At which share of Ba replaced by Sr does the lattice parameter c of Ba3Nb2O8 (R-3m) come to 20.875 Å, within 0.060 Å? I used PBEsol calculations in VASP to find out. Calculations are possible at 0, 33.3, 66.7 and 100 % only, and at no other setting.

My first run was at 100 %, and the result is 20.011 Å. At the extreme setting used first, the result was too low. I therefore turned to the remaining side and ran 66.7 %, which gives 20.448 Å. A straight line through the two latest runs points to about 34 %. The nearest available setting is 33.3 %, where I obtained 20.881 Å. I accepted this value, since it lies within the tolerance, and made no further runs.